## Matching a wanted volume per atom within crystals of three elements

The task is to find, among 11 crystals of three elements, one with a volume per atom of 31.3 Å³ (within 0.6 Å³). Candidates are calculated one by one using r2SCAN+rVV10+SOC in the unnamed plane-wave code.

For guidance, here is the known mean atomic mass of each candidate.

| candidate | mean atomic mass (u) |
|---|---|
| TiTaN (P4/nmm) | 80.94 |
| In3As2N (Cmc2_1) | 84.72 |
| Si2Sn3C3 (P3m1) | 56.04 |
| Ta2NbP3 (Amm2) | 91.29 |
| Bi2Te2S (R-3m) | 141.04 |
| GaInAs2 (P-4m2) | 83.60 |
| Zr4CN3 (I4/mmm) | 52.37 |
| PbTiO3 (P4mm) | 60.61 |
| Si2Ge3Sn3 (P3m1) | 78.77 |
| Mo6BC3 (Amm2) | 62.25 |
| Pt3Te4Se2 (R3) | 139.29 |

We can use a trend seen before in crystals of three elements: a higher mean atomic mass mostly comes with a larger volume per atom. It points to the next candidate. Candidate one is In3As2N, which gives 23.0 Å³. That is below the target. A crystal with a higher mean atomic mass should help, so Pt3Te4Se2 (139.29 u) is next, giving 23.7 Å³. Since the result is too low, we turn to Bi2Te2S, which has a higher mean atomic mass (141.04 u). It gives 31.7 Å³. This is the one. No further candidates are needed.